# Which of the crystals that contain selenium has the wanted mean nearest-neighbour distance

Among 15 crystals that contain selenium, we search for a mean nearest-neighbour distance of 2.501 Å, with a tolerance of 0.050 Å. The mean nearest-neighbour distance is calculated for one candidate after another, with PBEsol in the unnamed plane-wave code. We already know the mean atomic mass for all candidates. The table shows these values.

| candidate | mean atomic mass (u) |
|---|---|
| Ba2CuSe3 (P-6) | 95.85 |
| Sr3SeS2 (P-3m1) | 67.66 |
| W2MoSe9 (Cmmm) | 97.86 |
| YBi3Se2O4 (Amm2) | 93.78 |
| Li2HgSiSe4 (Ama2) | 69.80 |
| GaCd2AgSe2S2 (Fmm2) | 78.06 |
| WSeO6 (Fm-3m) | 44.85 |
| SeO2 (P2_12_12_1) | 36.99 |
| Mg3Zn2CdSe3S3 (P31m) | 54.10 |
| Zn5TeSeS3 (P1) | 62.97 |
| In2Se3 (P-3m1) | 93.31 |
| NaAg3Sb4Se7S (R3m) | 88.66 |
| Pb4Se3S (P-6m2) | 137.22 |
| In2CuSbSe2 (I-4m2) | 95.48 |
| MnPt2Se3 (P-3m1) | 113.67 |

The choice was guided by earlier results for crystals that contain selenium. In that group, those with a higher mean atomic mass mostly have a larger mean nearest-neighbour distance.

First we calculate W2MoSe9. It gives 2.445 Å. That value is too low. We move to a higher mean atomic mass and take MnPt2Se3, whose mean atomic mass is 113.67 u. The result is 2.501 Å. That matches the target of 2.501 Å within the tolerance. The search ends with this crystal.